## Adjusting biaxial strain in the (110) plane to reach a target in-plane stress for Ga2Pt (antifluorite)

I want the biaxial strain in the (110) plane that brings the in-plane stress of Ga2Pt (antifluorite) to 1.06 GPa, within 0.30 GPa, and I find it through PBEsol calculations in GPAW. In this workflow I am limited to the settings -2, -1, +1 and +2 %.

Starting at -2 %, I get -3.19 GPa. So far the result has been too low. More stretching needs more tensile stress, which is why I chose +1 % for the next run. The result was 1.07 GPa.

That is within the tolerance, so the search stops here. Between the runs, the value would pass exactly 1.06 GPa near +0.99 %.